### Search over the share of Si replaced by Ge for a desired mean nearest-neighbour distance of VCo2Si2 (I4/mmm)

This search looks for the share of Si replaced by Ge that brings the mean nearest-neighbour distance of VCo2Si2 (I4/mmm) to 2.3247 Å, with a tolerance of 0.0050 Å, using r2SCAN calculations run in the unnamed code. The calculations are restricted to the following settings: 0, 25, 50, 75 and 100 %.

We begin at 75 %, which yields 2.3401 Å. This is too high, and a single run does not show which way to go. A second run at 25 % gives 2.3133 Å.

Drawing a straight line through the two most recent points gives roughly 46 % for the target. The closest setting we can use is 50 %, and it yields 2.3276 Å. This is within the tolerance of the target, so the search ends here.